# The biaxial strain in the (001) plane at which CdMoTeO6 (P-42_1m) reaches a target electronic permittivity

We look for the biaxial strain in the (001) plane at which the electronic permittivity of CdMoTeO6 (P-42_1m) reaches 4.83 within 0.01, and answer this with PBE+D3(BJ) calculations in VASP. Only the settings -1.2, 0, +1.2 and +2.4 % are open to calculation.

The search begins at 0 %, where the result is 4.87.

To find the direction from a value that is too high, we add a run at +1.2 %, which yields 4.83.

This lies within the tolerance of the target, so the search ends.